The volume per atom of Ta3WS8 (Imm2) as a function of biaxial strain in the (010) plane, with a search for a target value

I look for the biaxial strain in the (010) plane at which the volume per atom of Ta3WS8 (Imm2) comes to 17.7 Å³, within 0.1 Å³, using PBE+D3(BJ) in VASP 6.6.1. I could only run the calculations at -2.4, -1.2, 0, +1.2 and +2.4 %.

At +2.4 %, the first result is 18.8 Å³. So far the result is too high, and stretching a crystal usually gives it more volume. I therefore tried +1.2 % next and got 18.5 Å³. Drawing a straight line through the last two results, I expect the target at about -2.0 %. At -2.4 %, the nearest setting, I get 17.4 Å³. A linear estimate from the last two runs puts the target near -1.4 %, so I run at -1.2 %, the closest available setting. It gives 17.7 Å³. This falls within the tolerance, so I ended the search.

For reference, here are all of these runs in the order in which I carried them out.

```
strain (%),volume per atom (Å³)
2.4,18.8
1.2,18.5
-2.4,17.4
-1.2,17.7
```